At what share of Ti replaced by Ta does the lattice parameter c of TiSi (Pnma) reach 4.984 Å, within 0.001 Å? Calculations with CHGNet 0.3.0 in the chgnet package answer this. The settings that can be computed are 0, 6.25, 12.5 and 25 %.

The search starts at 12.5 %. The result there is 4.987 Å. This is too high. One run does not show which way to go, so a second run is made at 6.25 %. It gives 4.983 Å. This lies close enough to the target of 4.984 Å. The search stops after two runs. Interpolating between runs gives about 7.81 % for exactly 4.984 Å.